Search over strain along [100] under uniaxial stress for Al3As2P (Imm2): the mean nearest-neighbour distance should come to 2.4148 Å within 0.0005 Å. Calculations: PBE, VASP 6.6.1. Runs are limited to -1, 0, +1 and +2 %.

At 0 % the calculation gives 2.4190 Å.

The value so far is too high. Since stretching a crystal usually moves its atoms apart, the next setting is −1 %, which gives 2.4150 Å.

That lies close enough to the target of 2.4148 Å, and the search stops here after two runs.